Identification of a crystal with a specified effective hole mass among crystals that contain gallium

The task was to find which of 9 crystals that contain gallium has an effective hole mass of 1.9 mₑ, within 0.2 mₑ. The effective hole mass was calculated for one candidate at a time with PBEsol in SIESTA. The structures were not relaxed in these runs. They had been relaxed earlier with PBE.

Previously calculated band gaps of the candidates are listed below.

```
candidate          band gap (eV)
Ga3InP4 (Cm)                0.88
AlGaSnO5 (P2/m)             1.82
LuGaO3 (P6_3/mmc)           2.08
AlGa5P6 (P3m1)              1.32
ScGaSnO5 (P2/m)             1.86
Sc4Ga3BN8 (Pm)              1.99
YGaO3 (R3c)                 3.30
Al3GaO6 (Cm)                3.39
Ga5As4P (R3m)               0.43
```

Among crystals that contain gallium, earlier data showed band gap and effective hole mass mostly rising together: a larger band gap usually meant a larger effective hole mass. Candidates were picked accordingly.

Run one was done for Al3GaO6 and gave 4.2 mₑ.

To bring the value down, a smaller band gap was needed. LuGaO3, at 2.08 eV, was calculated and returned 1.1 mₑ.

Too low. The next candidate, YGaO3, had a larger band gap (3.30 eV) and gave 2.6 mₑ.

The search ended without a match. Based on the results so far and the rule that guided the search, the wanted crystal was expected to have a band gap between 2.08 eV and 3.30 eV, but none of the untried candidates fell in that range. The closest result was that of YGaO3, at 2.6 mₑ.